To find the biaxial strain in the (0001) plane at which Ga2O3 (R-3c) has a strain normal to the plane of 0.70 %, within 0.20 %, a series of PBEsol calculations was run in VASP. Only the settings -2, -1, +1 and +2 % were available for the runs.

Starting from +1 %, the first result is -0.75 %. At this point the result is too low. It is known that a crystal that is stretched in a plane usually gets thinner across it. This points the search toward -1 %, where the value is 0.78 %. This meets the target of 0.70 % within the tolerance, so the search stops after two runs. Between the runs, the value would equal 0.70 % exactly at roughly -0.90 %, by interpolation.